The question is at which biaxial strain in the (001) plane the volume per atom of Fe5Ni (Cmmm) reaches 11.34 Å³, within 0.02 Å³. I answer it with PET-OMat-S calculations in UPET. I can run the calculations only at the following settings: -1.5, -0.75, 0, +0.75 and +1.5 %.

My first calculation is at 0 %, with a result of 11.56 Å³. The result so far is too high. Since stretching a crystal usually gives it more volume, I move to −0.75 %, which gives 11.45 Å³.

I estimate the target at about −1.50 % with a straight line through the previous two runs. Running at −1.5 %, the nearest setting, I obtain 11.33 Å³. This is within the tolerance, so I stop here.

The following table records each of the runs above, in the order in which they were made.

```
strain (%)  volume per atom (Å³)
0                          11.56
−0.75                      11.45
−1.5                       11.33
```